We look among 9 crystals of space group I4/mmm for a density of 6.707 g/cm³ within 0.400 g/cm³, calculating one candidate after another with PET-OMat-S in UPET 0.3.1.

Each candidate's mean atomic mass is known beforehand and given below.

```
candidate,mean atomic mass (u)
Tl2CdCl4,94.71
Mn2FeCoNi12,58.06
Ca4Bi2O,84.90
HfCo2Si2,70.51
MnPd4,96.12
Co2NiPt5,143.99
LaRu2As2,98.18
Sc3InN4,38.21
AlRe2,133.13
```

The choice is guided by earlier results for crystals of space group I4/mmm: a higher mean atomic mass mostly means a higher density. The first run, for HfCo2Si2, gives 8.765 g/cm³. To come down, the search turns to a lower mean atomic mass: Mn2FeCoNi12 (mean atomic mass 58.06 u) yields 8.675 g/cm³. Above the target, so a lower mean atomic mass is needed: Sc3InN4, at 38.21 u, gives 5.325 g/cm³. Result: none found. The results so far and the search rule place the wanted mean atomic mass between 38.21 u and 58.06 u, but no untried candidate lies in that range. Closest: Sc3InN4, with 5.325 g/cm³.